**Searching among crystals of space group P3m1 for a target Young's modulus**

The task is to find, among 8 crystals of space group P3m1, one whose Young's modulus is 174 GPa to within 6 GPa. Each candidate is calculated in turn with HSE06 in the unnamed code.

The table below lists the volume per atom of each candidate, taken from earlier calculations.

```
candidate   volume per atom (Å³)
ZrZnN2                     12.25
Al2GaSbAs2                 24.99
ZrCdN2                     13.77
ZrTa2SiC4                  13.56
AgGaS2                     18.98
AlAgS2                     18.39
NbVN2                      11.56
WMoN2                      11.54
```

Earlier results for crystals of space group P3m1 show that those with a larger volume per atom mostly have a lower Young's modulus. We use this to guide the choice.

We start with Al2GaSbAs2. Its Young's modulus is 99 GPa. That is too low, so we turn to a crystal with a smaller volume per atom: AgGaS2, with 18.98 Å³. It gives 45 GPa. This is a reminder that volume per atom is only a guide. The result for AgGaS2 went the wrong way, and the search goes on. Since we are below the target, we move to a smaller volume per atom. The candidate is WMoN2 (11.54 Å³), and it gives 234 GPa. A linear estimate from the last two results points to a volume per atom near 13.90 Å³. The closest remaining candidate is ZrCdN2 (13.77 Å³), which gives 175 GPa. That is within the tolerance, so this crystal is the one we wanted.